I wanted the biaxial strain in the (11-20) plane at which MoP (WC type) has a strain normal to the plane of 1.88 %, to within 0.20 %. To find it, I ran PBEsol+SOC in the unnamed code. The only settings available for runs are -2, -1, +1 and +2 %.

I began with −1 % and got 0.86 %. The result so far is too low. Since a crystal that is stretched in a plane usually gets thinner across it, I moved to −2 %, which gives 1.83 %. The target of 1.88 % is met within the tolerance, and the search stops.